We want the share of Ni replaced by Co at which NiSi2 (fluorite) has a lattice parameter a of 5.371 Å, with a tolerance of 0.002 Å. Each run is a PBEsol calculation in Quantum ESPRESSO. Runs can be done at 0, 6.25, 12.5 and 25 %, and at no other setting.

Run 1 is at 0 % and gives 5.391 Å.

The result of the first run, made at the edge of the range of settings, was above the target. This leaves settings on one side only. Of these, 12.5 % is run next, with the result 5.371 Å.

The value is close enough to the target of 5.371 Å, so no further run is needed.